Which of 16 crystals of three elements has a maximum atomic spin moment of 4.04 μB, within 0.20 μB, was determined by calculating the maximum atomic spin moment of the candidates one by one with PBE+U in VASP 6.6.1.

Values of the volume per atom are available from earlier calculations for all candidates and are collected in the following table.

```
candidate           volume per atom (Å³)
Sr2V3O9 (Cc)                       13.85
EuTlCo (Pnma)                      23.60
CaNi4O6 (Cmcm)                     10.17
FeB4O7 (Cmcm)                       7.93
Eu4PdSn (F-43m)                    33.66
Ta2CoO6 (P4_2/mnm)                 11.77
Fe5BiO8 (R-3m)                     12.24
Eu4MgRh (F-43m)                    33.92
Eu12InCo6 (Im-3)                   30.64
MgV2O4 (I4_1/a)                    11.23
Na2CrF6 (P-3)                      13.86
Mg4Mn6O13 (I-43m)                  14.44
Gd2Ag2Ge3 (P2_1/m)                 21.13
Mn3B2O6 (Pnnm)                     10.83
V2Fe2O7 (Fdd2)                     14.02
V3Mn2O8 (P6_3mc)                   11.68
```

Candidates were selected with the help of earlier results for crystals of three elements, which show that a larger volume per atom mostly coincides with a larger maximum atomic spin moment.

For Na2CrF6, the first candidate, the maximum atomic spin moment was calculated as 2.02 μB.

A crystal with a larger volume per atom was required, since the result was too low. For Gd2Ag2Ge3, with 21.13 Å³, the calculation yielded 6.95 μB.

According to a linear estimate, the target corresponded to a volume per atom of about 16.84 Å³. The next candidate was Mg4Mn6O13 (14.44 Å³), which gave 3.93 μB.

This crystal matches the target of 4.04 μB within the tolerance and was accordingly taken as the result of the search.